# Reaching a chosen mean nearest-neighbour distance in GeSnO4 (Cmmm) by adjusting strain along [010] under uniaxial stress

Our aim is to tune the strain along [010] under uniaxial stress until the mean nearest-neighbour distance of GeSnO4 (Cmmm) equals 1.960 Å within 0.001 Å, with every step computed using PBE in CP2K. The settings available for the runs are limited to -1.5, -0.75, 0, +0.75 and +1.5 %.

A first calculation at 0 % returns 1.965 Å. The result up to this point is too high. It is known that stretching a crystal usually moves its atoms apart, so the setting has to be shifted accordingly, and with -1.5 % the calculation gives 1.960 Å. This meets the target: at -1.5 % the result is 1.960 Å, reached after two runs in all.